In this example we had 8 crystals of space group Pm-3 and wanted to find one with a density of states near the Fermi level of 1.41 states/eV per atom, within 0.01 states/eV per atom. We calculated the density of states near the Fermi level with PBE in VASP, one candidate at a time. As a first step, done beforehand, the crystal structures had been relaxed with PBEsol. The mean atomic mass of each candidate was known beforehand and is listed below.

```json
[
  {"candidate": "V6SiGe", "mean atomic mass (u)": 50.8},
  {"candidate": "Ti6AuIr", "mean atomic mass (u)": 84.5},
  {"candidate": "AlPtMo6", "mean atomic mass (u)": 99.7},
  {"candidate": "Zr6ZnPt", "mean atomic mass (u)": 101.0},
  {"candidate": "Zr6ZnCu", "mean atomic mass (u)": 84.5},
  {"candidate": "Zr6ZnNi", "mean atomic mass (u)": 83.9},
  {"candidate": "Zr6ZnPd", "mean atomic mass (u)": 89.9},
  {"candidate": "Zr6ZnCo", "mean atomic mass (u)": 84.0}
]
```

Our choice was guided by earlier results for crystals of space group Pm-3. In those, a higher mean atomic mass had mostly come with a lower density of states near the Fermi level.

As the first candidate we took Zr6ZnNi. The result was 1.29 states/eV per atom. Since the value was too low, the next candidate needed a lower mean atomic mass. We took V6SiGe (50.8 u), which gave 1.40 states/eV per atom. This was the crystal we had been looking for, so the search stopped here.